Task: determine the number of layers for which the band gap of BiTeCl (P6_3mc) equals 0.3 eV to within 0.1 eV, using PBE+D3(BJ) calculations in VASP 6.6.1. The available settings are 1, 2, 3 and 4 layers. Runs cannot be performed anywhere else.

Run 1 at 2 layers: 1.1 eV. This is too high, and one run does not show which way to go, so a second run is made at 1 layer. It gives 1.8 eV.

Since the last step went the wrong way, 3 layers, on the opposite side, is tried next, giving 0.3 eV. That is close enough to the target, so we stop here.

All the runs mentioned so far are given in the table below, in the order of calculation.

| layers | band gap (eV) |
|---|---|
| 2 | 1.1 |
| 1 | 1.8 |
| 3 | 0.3 |